Candidates from a set of 12 sheets that contain gallium are calculated in turn, with r2SCAN in VASP 6.6.1, until one has an in-plane Young's modulus within 1 N/m of 63 N/m. The mean nearest-neighbour distance of each candidate is known from earlier calculations and is listed below.

\begin{tabular}{lr}
\hline
candidate & mean nearest-neighbour distance (Å) \\
\hline
GaS & 2.3326 \\
GaInTe2 & 2.6933 \\
Al2GaIn3Se3S3 & 2.4822 \\
AlGa3TeSeS2 & 2.4160 \\
GaSe & 2.4521 \\
GaTlSeS & 2.5271 \\
Ga4TeSeS2 & 2.4301 \\
Al2Ga2TeSeS2 & 2.4082 \\
GaTe & 2.5547 \\
GaInSe2 & 2.5623 \\
GaCl3 & 2.3715 \\
Ga3P2N & 1.9790 \\
\hline
\end{tabular}

Earlier results for sheets that contain gallium show that those with a larger mean nearest-neighbour distance mostly have a lower in-plane Young's modulus. This guides the choice. Starting with Ga4TeSeS2, the result is 76 N/m. The value lies above the target. Next comes GaInSe2, which has a larger mean nearest-neighbour distance, namely 2.5623 Å, and gives 63 N/m. The target was 63 N/m. This crystal meets it within the tolerance, so the search stops here.